# The minimum direct gap of films with (001) faces that contain oxygen: a targeted screening

The minimum direct gap of 9 films with (001) faces that contain oxygen is to be calculated with PBEsol in VASP 6.6.1, one candidate at a time, until one meets 1.385 eV within 0.200 eV. For each candidate, the mean nearest-neighbour distance has already been calculated, and these values are collected in the following table.

```json
[
  {"candidate": "Sr2PdO3(001)", "crystal structure": "Immm", "film": "12.7 Å", "mean nearest-neighbour distance (Å)": 2.167},
  {"candidate": "Li2CO3(001)", "crystal structure": "C2/c", "film": "8.4 Å", "mean nearest-neighbour distance (Å)": 1.487},
  {"candidate": "ZnSb2O6(001)", "crystal structure": "P4_2/mnm", "film": "18.7 Å", "mean nearest-neighbour distance (Å)": 1.977},
  {"candidate": "HfTiTeO3(001)", "crystal structure": "–", "film": "7 Å, Te at the surface", "mean nearest-neighbour distance (Å)": 2.075},
  {"candidate": "LiInSi2O6(001)", "crystal structure": "C2/c", "film": "5.1 Å", "mean nearest-neighbour distance (Å)": 1.689},
  {"candidate": "TeO2(001)", "crystal structure": "P4_32_12", "film": "5.6 Å", "mean nearest-neighbour distance (Å)": 1.907},
  {"candidate": "BaO(001)", "crystal structure": "rock salt", "film": "11.2 Å", "mean nearest-neighbour distance (Å)": 2.583},
  {"candidate": "NaIO4(001)", "crystal structure": "I4_1/a", "film": "11.7 Å", "mean nearest-neighbour distance (Å)": 1.904},
  {"candidate": "CO2(001)", "crystal structure": "P4_12_12", "film": "4.2 Å", "mean nearest-neighbour distance (Å)": 1.291}
]
```

The choice of candidates was guided by earlier results for films with (001) faces that contain oxygen, in which a larger mean nearest-neighbour distance mostly came with a smaller minimum direct gap.

The first calculation, for ZnSb2O6(001), yields 0.687 eV. With the result too low, the search moves to NaIO4(001), whose mean nearest-neighbour distance of 1.904 Å is smaller, and obtains 2.014 eV. Since the result lies above the target, we turn to a crystal with a larger mean nearest-neighbour distance, namely TeO2(001) (1.907 Å), which yields 1.253 eV. Its value matches the target of 1.385 eV within the tolerance, so this crystal is the one the search was looking for.